For RhGe (CsCl type), find the shear strain between [110] and [001] at which the mean nearest-neighbour distance comes to 2.549 Å within 0.004 Å. Each run is a calculation with PET-MAD-S 1.6 in UPET. Only the following settings are available: 0, +2.25, +4.5 and +6.75 %.

At +2.25 %, the first run gives 2.608 Å.

The result lies above the target. To find the direction, a second run is made at +6.75 %: 2.552 Å.

Since this lies within the tolerance of the target value, no further runs are needed.